In this example, runs with SCAN in VASP 6.6.1 are made at different settings of pressure until the lattice parameter a of AlInAs2 (P-4m2) lies within 0.0020 Å of 4.1450 Å. Only the settings 0, 0.5, 1 and 2 GPa can be computed.

Starting at 0 GPa, the calculation gives 4.1553 Å. The value so far is too high. Since pressure usually shortens the lattice parameters, the next setting is 0.5 GPa, which gives 4.1447 Å. Since this value is within the tolerance, no further run is needed. In total, the search took two runs. Linear interpolation between the runs places the exact value 4.1450 Å at roughly 0.486 GPa.